The aim is to identify which of 15 crystals of space group P-6m2 has a Fermi velocity of 3.716 ×10⁵ m/s, to within 0.100 ×10⁵ m/s. The Fermi velocity is calculated with LDA in VASP 6.6.1, one candidate at a time. Structural relaxation had been carried out beforehand with PBEsol, and the resulting structures were used without further change. Each candidate is listed below together with its mean atomic mass, which is already known.

```
candidate,mean atomic mass (u)
Ti2SiGe,49.1
In2Bi,146.2
HfNbN2,74.9
TiNbN2,42.2
Co2PBr,57.2
Co3Pd,70.8
Ni2BiAs,100.3
HfWN2,97.6
HfTaN2,96.9
TaWN2,98.2
MgCuO2,30.0
Re3N,143.2
Ni2SbAs,78.5
CoRu3,90.5
Co3Ir,92.3
```

The choice of candidates draws on earlier results for crystals of space group P-6m2, which indicate that a higher mean atomic mass mostly goes together with a higher Fermi velocity.

1. The calculation for MgCuO2, taken first, gives 2.944 ×10⁵ m/s.
2. The result is below the target, which points to a crystal with a higher mean atomic mass. For TiNbN2, with a mean atomic mass of 42.2 u, the value obtained is 3.737 ×10⁵ m/s.

With this result, the crystal sought has been found, the target of 3.716 ×10⁵ m/s having been met after two runs.